At which biaxial strain in the (001) plane does the in-plane stress of NbO2 (Pbca) come to 5.89 GPa, within 0.80 GPa? Calculations with PBE in Quantum ESPRESSO answer this. Runs are available only at the following settings: -2, -1, +1 and +2 %.

A first run at +2 % yields 8.52 GPa. The value so far is too high. Since more stretching needs more tensile stress, the next setting to try is +1 %, and it gives 4.39 GPa. No setting meets the tolerance. The target of 5.89 GPa lies between the results for +1 % and +2 %, but neither is close enough. The closest is +1 %, with 4.39 GPa. A straight line between the two results reaches 5.89 GPa at about +1.4 %.